### The mean nearest-neighbour distance of ZrC (rock salt) as a function of share of Zr replaced by Nb: locating a target value

Our question concerns ZrC (rock salt): which share of Zr replaced by Nb yields a mean nearest-neighbour distance of 2.237 Å within 0.006 Å? We proceed by running PBE calculations in ABINIT. Since calculations could be done at 0, 33.3, 66.7 and 100 % only, the question must be answered among these values.

We begin at 33.3 % and obtain 2.294 Å. Too high so far. Since one run alone does not show which way to go, a second one follows at 66.7 %, yielding 2.258 Å. A straight line through the last two runs reaches the target at about 86 %. The nearest available setting is 100 %, which gives 2.241 Å. This is within the tolerance, so the search ends here.